Goal: find the shear strain between [11-20] and [1-100] at which InP (wurtzite) has a minimum direct gap of 0.344 eV within 0.010 eV, using PBE calculations in SIESTA. Runs are possible only at 0, +2.25, +4.5 and +6.75 %.

With 0 % as the starting point, the value is 0.554 eV. With the first run at a limit of the range and its value too high, the remaining choices all lie on one side. The run at +4.5 % yields 0.422 eV.

A straight line through the last two runs reaches the target at about +7.2 %. The nearest available setting, +6.75 %, gives 0.343 eV. That meets the target of 0.344 eV: +6.75 %, with 0.343 eV, after three runs.